**Choice of biaxial strain in the (0001) plane for a required minimum optical phonon frequency in WN (WC type)**

The minimum optical phonon frequency of WN (WC type) depends on the biaxial strain in the (0001) plane. Target: 391.90 cm⁻¹, tolerance 1.00 cm⁻¹. Each run is a PET-MAD-S 1.6 calculation in UPET. Results can be obtained only for 0, +1, +2 and +3 %.

Start at 0 %. Result: 397.54 cm⁻¹. Too high on the first run, which used an end setting. The remaining settings all lie on one side. Next: +2 %. Result: 382.49 cm⁻¹.

A linear estimate puts the target near +0.7 %. The run at +1 %, the nearest available, gives 391.27 cm⁻¹. That meets the target of 391.90 cm⁻¹ within the tolerance. No further runs are needed.